This search looks among 12 crystals that contain lanthanum for one whose transverse speed of sound equals 2.2 km/s, within 0.1 km/s. Candidates are calculated one after the other with PBEsol in the unnamed code. Each candidate's mean atomic mass is already known. The table below lists these values.

| candidate | mean atomic mass (u) |
|---|---|
| LaAgSb2 (P4/nmm) | 123 |
| LaSbO3 (R3m) | 62 |
| La2Mn2O7 (Fd-3m) | 45 |
| LaBiO4 (C2/c) | 69 |
| La2Ag17 (R-3m) | 111 |
| RbLaSeO (Pmm2) | 80 |
| La2O3 (P-4m2) | 65 |
| NaLaZr2O6 (P4/mmm) | 44 |
| LaScAl2O6 (P-3m1) | 33 |
| LaNbSe4 (C2/c) | 91 |
| La2TaN3O (Immm) | 74 |
| La2SeNF (C2/m) | 78 |

For crystals that contain lanthanum, earlier results indicate that the transverse speed of sound is mostly lower where the mean atomic mass is higher. The search uses this to decide which candidate to try. The first candidate is LaBiO4, with a calculated transverse speed of sound of 2.6 km/s. Because the value is too high, the search turns to RbLaSeO, which has a higher mean atomic mass (80 u). The calculation gives 1.6 km/s. By a straight line through the two latest results, the target lies near a mean atomic mass of 73 u. So next is La2TaN3O, at 74 u: 3.4 km/s. The last two results, joined by a straight line, meet the target at a mean atomic mass of about 78 u. Of the remaining crystals, La2SeNF (78 u) is closest. It gives 2.2 km/s. This value matches 2.2 km/s within the tolerance, so this crystal is the one that was looked for.